# Finding the biaxial strain in the (0001) plane that gives Cr3FeSi4 (R3) a set mean nearest-neighbour distance

At which biaxial strain in the (0001) plane does the mean nearest-neighbour distance of Cr3FeSi4 (R3) come to 2.3164 Å, within 0.0020 Å? We find out with PBE in VASP 6.6.1. We restrict the search to the settings we can compute, which are 0, +1.2, +2.4 and +3.6 %.

We start at 0 %. The result is 2.3056 Å. Our current result is too low. Because stretching a crystal usually moves its atoms apart, we choose +1.2 % next. That run gives 2.3165 Å.

That is close enough to 2.3164 Å, and we stop here after two runs. Between the runs, exactly 2.3164 Å lies at about +1.19 %.